A crystal with a minimum direct gap of 2.39 eV, to within 0.09 eV, is to be found among 8 crystals that contain hydrogen. Each candidate is calculated in turn with evGW0@r2SCAN in VASP. The geometries were taken from an earlier relaxation with PBEsol. For all candidates, the mean atomic mass is known beforehand. The values are listed below.

```
candidate    structure  mean atomic mass (u)
Na2AlH4ClO4     P4/nmm                 14.70
AgHS            Pmc2_1                 46.98
Na2GaH4ClO4     P4/nmm                 18.27
KHS             Pmc2_1                 24.06
NaHS            Pmc2_1                 18.69
LiHS            Pmc2_1                 13.34
Na2ScH4ClO4     P4/nmm                 16.20
Na2BH4ClO4      P4/nmm                 13.36
```

The choice was guided by earlier results for crystals that contain hydrogen, in which the minimum direct gap is mostly smaller where the mean atomic mass is higher.

The calculation for the first candidate, NaHS, yields 6.08 eV. Since the value is too high, a candidate with a higher mean atomic mass is chosen. AgHS (46.98 u) gives 2.44 eV. The target of 2.39 eV is matched within the tolerance by this crystal, and the search was closed after two runs.